Goal: among 10 films that contain sulfur, find one with a surface energy of 0.459 J/m² within 0.010 J/m². Each candidate is calculated in turn with PET-MAD-S 1.6 using UPET 0.3.1. Listed below is the mean nearest-neighbour distance for each candidate, taken from earlier calculations.

| candidate | crystal structure | film | mean nearest-neighbour distance (Å) |
|---|---|---|---|
| CuAsS(001) | Pnma | 8.0 Å | 2.20 |
| MgCd2S3(100) | Pmn2_1 | 8.2 Å | 2.44 |
| Cd2HgSeS2(11-20) | P3m1 | 8.5 Å | 2.50 |
| MgCd3Se2S2(010) | Cm | 10.5 Å | 2.49 |
| MgCdTeS(11-20) | P3m1 | 6.5 Å | 2.51 |
| AgPbAsS3(001) | P2_1/c | 3.6 Å | 2.41 |
| Cu2GeS3(010) | Cc | 16.7 Å | 2.23 |
| NiS(10-10) | NiAs type | 8.8 Å | 2.31 |
| CdHgTeS(11-20) | P3m1 | 4.4 Å | 2.54 |
| LaCuSO(11-20) | P-6m2 | 4.0 Å | 2.15 |

The choice is guided by earlier results for films that contain sulfur: where the mean nearest-neighbour distance is larger, the surface energy is mostly lower.

Starting with Cd2HgSeS2(11-20) gives 0.329 J/m². That is too low, so a crystal with a smaller mean nearest-neighbour distance is next: MgCd2S3(100), whose mean nearest-neighbour distance is 2.44 Å. It gives 0.521 J/m². Linear estimate: a mean nearest-neighbour distance near 2.46 Å. The closest remaining candidate is MgCd3Se2S2(010) at 2.49 Å, which yields 0.452 J/m². The search ends here, after three runs: this crystal meets the target, 0.459 J/m².